We want to find the share of V replaced by Ta at which TiV3O8 (P2/m) has a lattice parameter c of 9.2445 Å, within 0.0300 Å. To find it, we use calculations with PBE, carried out in SIESTA. Calculations are available only at the following settings: 0, 33.3, 66.7 and 100 %.

The first run, at 66.7 %, gives 9.4963 Å.
The result is too high, but one run says nothing about the direction. A second run at 0 % gives 9.2263 Å.
This is within the tolerance of the target, so the search ends here.
If we interpolate between the runs, exactly 9.2445 Å corresponds to about 4.5 %.